The task was to identify which of 11 crystals that contain oxygen has a volume per atom of 10.852 Å³ within 0.200 Å³. The volume per atom was computed successively for individual candidates with r2SCAN in the unnamed code. The following table gives the known mean atomic mass of each candidate.

<table>
<tr><th>candidate</th><th>mean atomic mass (u)</th></tr>
<tr><td>Mg2ZnO3 (P-6m2)</td><td>27.0</td></tr>
<tr><td>HfTi2Pb3O9 (Pmm2)</td><td>69.3</td></tr>
<tr><td>HfSnPb2O6 (C2/m)</td><td>80.8</td></tr>
<tr><td>HfVO4 (Cmmm)</td><td>48.9</td></tr>
<tr><td>BaSrZrTiO6 (Pmmm)</td><td>46.0</td></tr>
<tr><td>CrAgO2 (C2/m)</td><td>48.0</td></tr>
<tr><td>MoO3 (ReO3 type)</td><td>36.0</td></tr>
<tr><td>Zn2CdTe2O (Cm)</td><td>85.7</td></tr>
<tr><td>SnSeO (P2_13)</td><td>71.2</td></tr>
<tr><td>Rh2WO6 (P4_2/mnm)</td><td>54.0</td></tr>
<tr><td>In2Pb3O6 (I4/mmm)</td><td>86.1</td></tr>
</table>

For crystals that contain oxygen, earlier results indicate that the volume per atom is mostly larger where the mean atomic mass is higher. The search made use of this relation.

The first candidate, In2Pb3O6, gives a volume per atom of 16.026 Å³.

To lower the result, we selected a crystal with a lower mean atomic mass: Rh2WO6, at 54.0 u. Its calculation yields 10.778 Å³.

The result lies within the tolerance, and this crystal is therefore the one sought.